To find the biaxial strain in the (001) plane at which Fe2CoCu (P2/m) has a Fermi velocity of 3.781 ×10⁵ m/s (within 0.005 ×10⁵ m/s), I ran a series of LAK calculations in VASP. The crystal structures had been relaxed with PBE before these calculations. The available settings are limited to 0, +1.2, +2.4 and +3.6 %, so the answer has to be taken from among these.

At 0 %, the calculation gives 3.889 ×10⁵ m/s.

With the first run at the end of the available range giving a value that is too high, all remaining settings lie on one side of it. Of these, +1.2 % is tried next and gives 3.854 ×10⁵ m/s.

Linearly, the target would be reached at about +3.7 %. The nearest setting available is +3.6 %, and it yields 3.780 ×10⁵ m/s.

That is close enough to the target of 3.781 ×10⁵ m/s, and the search concludes after three runs.